Which of 14 crystals that contain germanium had an elastic constant C11 of 142.9 GPa, within 10.0 GPa? To find out, we calculated the elastic constant C11 of one candidate at a time, using PET-OMAD-S in UPET. The volume per atom of each candidate was already known from earlier calculations. We listed these values in the table below.

| candidate | structure | volume per atom (Å³) |
|---|---|---|
| Ti3AlGe | Pm-3m | 19.90 |
| MgSiGe | R3m | 19.62 |
| MgGeN2 | P3m1 | 11.99 |
| Si9Ge | I-4 | 20.26 |
| W3MoSi5Ge3 | P4mm | 13.92 |
| Zr2Si4Ge3C3 | P3m1 | 17.41 |
| SrAlGeH | P3m1 | 18.72 |
| La3Ge2N3O4 | I-4m2 | 12.59 |
| SiGe4Sn8Pb3 | P3m1 | 31.69 |
| InCuGe | half-Heusler | 19.52 |
| Si7Ge4PbC4 | P3m1 | 15.43 |
| Cs2GeSnI6 | P4/m | 42.32 |
| VW3Si7Ge | I4mm | 13.37 |
| Ge2C | I4_1/amd | 15.13 |

Among crystals that contain germanium, a larger volume per atom had mostly gone together with a lower elastic constant C11 in earlier results. This pattern helped us decide which candidate to try.

We began with Ti3AlGe and obtained an elastic constant C11 of 251.4 GPa. The result was above the target. We therefore picked SiGe4Sn8Pb3, with a larger volume per atom of 31.69 Å³, and got 67.3 GPa. We were below the target. Following the rule of thumb, we tried Si9Ge, whose volume per atom of 20.26 Å³ is smaller. The result was 142.8 GPa. That was close enough, and we had found the crystal we were after.